Searching crystals that contain tantalum for a given formation energy

So we have 8 crystals that contain tantalum to pick from. Target formation energy: -2.741 eV/atom, tolerance 0.090 eV/atom. Calculations are r2SCAN in VASP, one crystal at a time. Each candidate has a known mean nearest-neighbour distance from earlier calculations. They are listed below.

```
candidate        mean nearest-neighbour distance (Å)
TaNbP2 (P1)                                   2.5317
TaN (WC type)                                 2.2291
TaNbN2 (P-6)                                  2.0803
TaFeO4 (Cmm2)                                 1.9579
Sr2TaBiO6 (R-3)                               2.1314
TaVO5 (P2_1/m)                                1.7967
Ti2TaNbSi8 (Pm)                               2.4983
Ta3Nb3GaPt (R3)                               2.6403
```

Here is a useful trend. Among crystals that contain tantalum, when the mean nearest-neighbour distance is larger, the formation energy is mostly higher too. Earlier results show this. We follow it.

1. First candidate: Ta3Nb3GaPt. Result: -0.324 eV/atom.
2. The value is too high, so we move to a smaller mean nearest-neighbour distance. We take TaFeO4 (1.9579 Å) and get -2.492 eV/atom.
3. Put a straight line through the last two results. It puts the target at a mean nearest-neighbour distance of about 1.8795 Å. Of those left, TaVO5 comes closest, at 1.7967 Å. It gives -2.773 eV/atom.

Good. This is the crystal we wanted.